**Volume per atom needed for a given pressure in Rh (diamond)**

The question here is at which volume per atom the pressure of Rh (diamond) reaches 11 GPa, within 1 GPa. It is answered with BLYP calculations in the unnamed code. For this question the available runs cover 20.366, 22.137, 23.023, 23.908 and 24.794 Å³ only.

The search begins at 22.137 Å³, where the result is 0 GPa.
The value so far is too low, and since a smaller volume means a higher pressure, the next setting to try is 20.366 Å³, which gives 11 GPa.
This result lies within the tolerance, and the search ends.